Task: find the share of C replaced by Ge at which the volume per atom of SiC (zinc blende) reached 15.19 Å³, within 0.50 Å³. Calculations were run with PBEsol in VASP 6.6.1. Only the settings 0, 25, 50, 75 and 100 % were available for runs.

Started at 100 %. Result: 21.25 Å³. The first run had used a setting at one end of the range, and its result was too high. Only settings on one side were left, so 75 % came next. It gave 17.92 Å³.

A linear estimate placed the target at about 55 %. The run was made at 50 % instead, as the nearest possible setting, and gave 14.92 Å³. This result was close enough to the target of 15.19 Å³, within the tolerance, and the search was finished.